At what biaxial strain in the (001) plane is the mean nearest-neighbour distance of K2SnPbO3 (C2) equal to 2.303 Å, within 0.001 Å? We answer with PBEsol runs in VASP. Only the settings -1, 0, +1 and +2 % can be used for runs.

Start at +1 %: the result is 2.299 Å. The value is too low. We know that stretching a crystal usually moves its atoms apart, so +2 % is the setting to try, and it yields 2.303 Å. This is within the tolerance, and the search stops here, after two runs.